### Finding the biaxial strain in the (0001) plane that gives SiP2O7 (P6_3/m) a wanted minimum direct gap

For SiP2O7 (P6_3/m), we look for the biaxial strain in the (0001) plane that brings the minimum direct gap to 6.104 eV, within 0.010 eV. Each setting is calculated with LDA, using SIESTA. All structures used here come from an earlier relaxation with PBEsol. The available settings are -1, 0, +1 and +2 %. Runs at other values are not possible.

A first calculation at +2 % gives 5.869 eV. First run: extreme setting, value too low. Only the settings on one side remain, so +1 % comes next. Result: 5.966 eV. A linear estimate through the two latest runs points to about -0.4 %. Taking the nearest setting, 0 %, we obtain 6.045 eV. The linear estimate from the last two runs is about -0.7 %. The nearest setting that can be used is -1 %. It gives 6.110 eV. The result falls within the tolerance. No further runs are needed.

The runs made so far are gathered in the following table, in order.

```
strain (%)  minimum direct gap (eV)
2                             5.869
1                             5.966
0                             6.045
-1                            6.110
```